Goal: a formation energy of -2.43 eV/atom (tolerance 0.07 eV/atom) among 9 crystals of space group Cmcm. Method: PBE+D3(BJ) in CP2K, one candidate per run.

From earlier calculations I already have the volume per atom for every candidate, as shown in the following table.

```
candidate,volume per atom (Å³)
CuO2,9.644
AuO2,13.892
LaTe3,31.701
GaSb,23.359
AgO2,11.696
RbSrCl3,31.912
CaSi,22.782
NaBCl4,23.298
Sr4BiSb,37.498
```

To choose among the candidates, I rely on earlier results for crystals of space group Cmcm, which show that those with a larger volume per atom mostly have a lower formation energy.

I started with AgO2 and obtained 0.43 eV/atom.

To bring the value down, I picked RbSrCl3, with a larger volume per atom (31.912 Å³), and got -2.43 eV/atom.

This crystal is the one I was looking for.